**Screening films with (110) faces for a wanted ionisation energy**

The question for this entry: which of 12 films with (110) faces has an ionisation energy of 4.536 eV, within 0.200 eV? We calculate the ionisation energy with r2SCAN in the unnamed code, one candidate at a time. Earlier calculations give the band gap for each candidate, as listed below.

```
candidate,crystal structure,film,band gap (eV)
BeO(110),P4_2/mnm,14.7 Å,6.135
CuCl(110),zinc blende,5.6 Å,1.779
HfSiO4(110),I4_1/amd,9.4 Å,5.072
YScInN3(110),I4mm,4.7 Å,0.924
PaYO4(110),I4_1/amd,5.7 Å,3.309
Y2Si2O7(110),C2/m,16.3 Å,4.869
HfO2(110),P4_2/mnm,6.9 Å,4.548
Sc4InN5(110),I4/mmm,6.8 Å,1.373
LiGe2N3(110),Cmc2_1,9.6 Å,2.878
YSc2N3(110),I4/mmm,4.6 Å,0.783
TiPtGe(110),half-Heusler,4.2 Å,0.234
In5Sb3P2(110),–,"12 Å, P at the surface",0.479
```

Among films with (110) faces, a larger band gap mostly goes with a higher ionisation energy, according to earlier results. This tells us where to look first.

The first candidate is YSc2N3(110). Its ionisation energy comes out as 3.037 eV. To bring the value up we choose a larger band gap: LiGe2N3(110) has 2.878 eV and gives 5.864 eV. Fitting a straight line to the last two results gives an estimated band gap of 1.894 eV. CuCl(110), at 1.779 eV, is the best match left. It yields 5.497 eV. The result is above the target. We move to a smaller band gap and pick YScInN3(110) (0.924 eV), which gives 3.633 eV. The linear estimate says a band gap of about 1.338 eV. We pick Sc4InN5(110), whose band gap of 1.373 eV is the closest available, and obtain 3.939 eV. No crystal was found in this search. The rule we followed, read together with the values calculated so far, puts the band gap of the wanted crystal between 1.373 eV and 1.779 eV. We have no untried candidate in that interval, so the search stops. Of everything computed, Sc4InN5(110) came nearest, with 3.939 eV.